The target is a mean nearest-neighbour distance of 2.550 Å for TaWSi4 (C2/m), to within 0.003 Å. The setting varied is thickness of a film with (100) faces, and each run uses MACE-MPA-0 in MACE. Calculations are available only at the following settings: 4, 8, 12 and 16 Å.

Starting at 12 Å yields 2.589 Å. Since one run cannot show the direction, a second is made at 16 Å after this high value. It returns 2.599 Å. The direction was wrong. At 4 Å, on the other side, the result is 2.549 Å. That result meets the target of 2.550 Å within the tolerance, so no further runs are needed.